# Finding the share of Ba replaced by Sr at which Ba3Zr2SnO9 (Cmmm) reaches a target formation energy

For Ba3Zr2SnO9 (Cmmm), the share of Ba replaced by Sr is varied until the formation energy comes to -3.2211 eV/atom, within 0.0020 eV/atom. The calculations use r2SCAN in the unnamed code. The available settings are 0, 33.3, 66.7 and 100 %, and runs at any other setting are not possible.

At 0 %, the result is -3.2334 eV/atom. The value from the first run, taken at a range limit, is under the target. The search continues on the one open side with 33.3 %, which gives -3.2199 eV/atom. That meets the target of -3.2211 eV/atom. Search complete.